Search over pressure for a chosen change in volume per atom in PtIrGe2 (Pmn2_1)

Runs with PBEsol in VASP 6.6.1 are used to find the pressure at which PtIrGe2 (Pmn2_1) has a change in volume per atom of −3.02 %, to within 0.20 %. Calculations are available only at the following settings: 3, 6, 9 and 12 GPa.

The first setting tried is 3 GPa, and the value there is −1.52 %.

The search proceeds to 6 GPa and obtains −2.91 %. This follows from the first run, made at the edge of the range, having returned too high a value, which left only one side to explore.

The result agrees with the target of −3.02 % within the tolerance, so the search stops here.